Calculations with PBEsol, run in Quantum ESPRESSO, are used to find the strain along [001] under uniaxial stress that gives Si2C3 (I-4m2) a mean nearest-neighbour distance of 1.8098 Å within 0.0007 Å. Only the settings -2.4, -1.2, 0, +1.2 and +2.4 % are available for runs.

The initial run at +2.4 % gives a value of 1.8203 Å.

It is known that stretching a crystal usually moves its atoms apart. With the current value too high, this points to +1.2 % as the next setting, which gives 1.8164 Å.

From a straight line through the last two points, about -0.8 % is expected to meet the target. The nearest setting is -1.2 %, and it gives 1.8095 Å.

This value meets the tolerance, and no further runs are needed.

All runs described above are listed below in the order in which they were made.

```
strain (%)  mean nearest-neighbour distance (Å)
2.4                                      1.8203
1.2                                      1.8164
-1.2                                     1.8095
```